## Tuning the density of ZrSnSe3S (P3m1) through the biaxial strain in the (0001) plane

Which biaxial strain in the (0001) plane puts the density of ZrSnSe3S (P3m1) at 5.465 g/cm³, allowing 0.020 g/cm³ either way? Runs with rev-vdW-DF2 in VASP provide the answer. Runs were possible at a fixed set of values, namely -2.4, -1.2, 0, +1.2 and +2.4 %.

The first run, at 0 %, gives 5.272 g/cm³.

So far the value is too low. Physics tells us that stretching a crystal usually lowers its density. That points the search toward -2.4 %. The run there gives 5.457 g/cm³. That counts as a match for 5.465 g/cm³. The search stops after two runs.